PET-OMat-S calculations in UPET are run on 11 crystals that contain germanium, one at a time, until one shows an elastic constant C44 of 58 GPa within 2 GPa.

Earlier calculations give the mean nearest-neighbour distance of each candidate:

| candidate | mean nearest-neighbour distance (Å) |
|---|---|
| Mn4GeS8 (F-43m) | 2.24 |
| Zr3Ge3N8 (R-3m) | 2.06 |
| LaYGe4 (P6/mmm) | 2.80 |
| HfCd2GeO6 (R3) | 2.01 |
| MnNiAgGe (F-43m) | 2.66 |
| LaCoAuGe2 (I-4m2) | 2.69 |
| Ge5Se4S (R-3m) | 2.80 |
| RbGeBr3 (cubic perovskite) | 3.02 |
| GeSnTeS (R3m) | 2.80 |
| Ti3Ta3SiGe2 (P-62m) | 2.60 |
| ZnGeAsP (R3m) | 2.41 |

Among crystals that contain germanium, a larger mean nearest-neighbour distance has mostly gone with a lower elastic constant C44 in earlier results, and the search uses this.

For Mn4GeS8, the first candidate, the calculated elastic constant C44 is 40 GPa.

The result lies below the target. A crystal with a smaller mean nearest-neighbour distance comes next, HfCd2GeO6 (2.01 Å), and gives 79 GPa.

Drawing a straight line through the last two points gives a mean nearest-neighbour distance of about 2.13 Å for the target. Zr3Ge3N8, with 2.06 Å, is the nearest remaining candidate and gives 57 GPa.

The search ends with Zr3Ge3N8, which gives 57 GPa.